## Choosing the biaxial strain in the (001) plane that gives GeO2 (Pbcn) a wanted in-plane stress

The question is at which biaxial strain in the (001) plane the in-plane stress of GeO2 (Pbcn) reaches 2.8 GPa, within 0.7 GPa. Calculations with rigid-ion Morse in LAMMPS answer it. The available settings are limited to -1.5, -0.75, +0.75 and +1.5 %.

A first calculation at -1.5 % yields -7.6 GPa. At this point the value is too low. The relevant fact is that more stretching needs more tensile stress. This points to +0.75 % as the next setting. The run gives 3.2 GPa. That meets the target of 2.8 GPa. No further runs are needed. By interpolation, the setting for exactly 2.8 GPa is about +0.667 %.